For SiS2 (I-42d), the aim is a band gap of 2.37 eV, within 0.01 eV. The thickness of a film with (110) faces is varied, and each setting is calculated with PBE in Quantum ESPRESSO. No settings other than 8, 10, 12 and 14 Å can be run.

Starting at 10 Å, the calculation returns 2.46 eV. This value is too high. One run does not show which way to move, so a second run is made at 14 Å. It gives 2.48 eV. The value went in the wrong direction. The next run, at 8 Å, lies on the other side and gives 2.37 eV. The target of 2.37 eV is thus met within the tolerance. The search ends after three runs.